The question is at which biaxial strain in the (0001) plane the effective hole mass of HfSiC2 (P3m1) reaches 1.563 mₑ, within 0.050 mₑ. Calculations with TASK in GPAW 26.7.0 are used to answer it. All calculations start from geometries relaxed with PBEsol. The accessible settings are limited to -1.6, -0.8, 0 and +0.8 %, and the answer is therefore confined to these values.

Starting at 0 %, the calculation yielded 1.069 mₑ.
As the value is too low and the direction is not yet known, a second point was calculated at -1.6 %. The result was 0.590 mₑ.
The change was in the wrong direction. A run at +0.8 %, on the opposite side, gave 1.584 mₑ.
The target is thus met within the tolerance, and the search concludes.